For CoNi4Si10 (I4/mmm), we look for the strain along [100] under uniaxial stress that gives a mean nearest-neighbour distance of 2.3007 Å (within 0.0005 Å). Calculations with PBEsol in VASP will tell us. Our choice is limited to -3, -2, -1 and 0 %. Any other setting is outside what we can compute.

Our starting point is −2 %. There the value is 2.3039 Å. So far the value is too high. Since stretching a crystal usually moves its atoms apart, the search moves to −3 %. That run gives 2.3007 Å. This is within the tolerance, and the search ends. In total we made two runs.